In this exercise, we look for the pressure at which AlNi3 (Cu3Au type) has a density of 8.14 g/cm³, to within 0.03 g/cm³. The calculations use EAM in LAMMPS 22 Jul 2025. The available runs cover 0, 4, 8, 12 and 16 GPa, and no other settings.

Our first run is at 16 GPa. The result is 8.29 g/cm³.
The current value is too high. We know that pressure raises the density. That points to 8 GPa as the next setting, and it gives 7.97 g/cm³.
A straight line through the last two runs reaches the target at about 12.3 GPa. The nearest available setting is 12 GPa, which gives 8.13 g/cm³.
The result is within the tolerance, and the search is finished after three runs.